Screening crystals that contain silver by bulk modulus

The task is to find, among 13 crystals that contain silver, a crystal whose bulk modulus is 107.66 GPa to within 2.00 GPa. I run PET-OMat-S calculations in UPET 0.3.1 for one candidate after another.

The table shows the formation energy of the candidates, taken from earlier calculations.

\begin{tabular}{lrr}
\hline
candidate & structure & formation energy (eV/atom) \\
\hline
InCuAgPd & P3m1 & -0.003 \\
LiAgPd2 & Heusler & -0.222 \\
CuAgAuSn & P3m1 & 0.029 \\
Co2CuAg3 & P2/m & 0.355 \\
CuAg & P3m1 & 0.101 \\
Al7Ag & P-6m2 & 0.020 \\
Ca3Ag3AsP2 & P-62c & -0.764 \\
GaNi2Cu2Ag3 & Pmmm & 0.042 \\
Al2Cu3Ag & P3m1 & -0.032 \\
MgAg2SiS4 & Pmn2\_1 & -0.661 \\
Ca3Ag3As2P & P-62c & -0.772 \\
Sc2CuAg & Heusler & -0.256 \\
CdAg2SnTe2Se2 & Aem2 & -0.230 \\
\hline
\end{tabular}

Within crystals that contain silver, the earlier data show that a higher formation energy usually means a higher bulk modulus. This guides which crystal I look at next. First I calculate Co2CuAg3, which gives 111.09 GPa. Since the value is too high, I choose a crystal with a lower formation energy, namely CuAg at 0.101 eV/atom. Its result is 108.23 GPa. This candidate is the one I wanted, found after two runs.